# Biaxial strain in the (001) plane needed for a chosen mean nearest-neighbour distance in Sr2HfTiO6 (Amm2)

We looked for the biaxial strain in the (001) plane at which the mean nearest-neighbour distance of Sr2HfTiO6 (Amm2) comes to 2.0805 Å, allowing a tolerance of 0.0020 Å. Each run used PET-OMat-S+D3(BJ) in UPET 0.3.1. Bear in mind that we can only look at -1.5, 0, +1.5 and +3 %, since those are the settings for which runs can be done here.

The search begins at 0 %, which gives 2.0846 Å. The value so far is too high. Since stretching a crystal usually moves its atoms apart, the next setting to try is -1.5 %, which gives 2.0735 Å. Neither -1.5 % nor 0 % gives a result within the tolerance, although these two neighbours enclose the target of 2.0805 Å. A straight line between their results reaches the target near -0.6 %. The best available setting is 0 %, which gives 2.0846 Å.